For AlBAs2 (P-4m2), the question is at which biaxial strain in the (001) plane the volume per atom reaches 17.877 Å³, within 0.040 Å³. Calculations with r2SCAN in GPAW answer it one run at a time. The calculations can only be carried out at a fixed set of settings, namely -1, 0, +1 and +2 %.

We begin at 0 %, which gives 18.154 Å³.

The value so far is too high. Since stretching a crystal usually gives it more volume, the next setting to try is -1 %, on the side this points to. It gives 17.903 Å³.

With this, the target of 17.877 Å³ is met within the tolerance, and no further runs are needed.